Search over pressure for a target lattice parameter c in GaAlP2 (P3m1)

Calculations with PET-OMAD-S+D3(BJ) in UPET 0.3.1 were used to determine at which pressure the lattice parameter c of GaAlP2 (P3m1) comes to 6.13 Å, within 0.01 Å. Runs are available at 0, 2, 4 and 8 GPa and at no other settings, which means the setting in question can only be one of these.

The first run, at 0 GPa, gives 6.28 Å.

It is known that pressure usually shortens the lattice parameters. With the current value too high, this pointed the search toward 2 GPa, and the run there gave 6.24 Å.

A straight line through the last two runs reaches the target at about 7.5 GPa, so the nearest available setting, 8 GPa, is taken next and gives 6.13 Å.

This satisfies the tolerance, and the search is complete.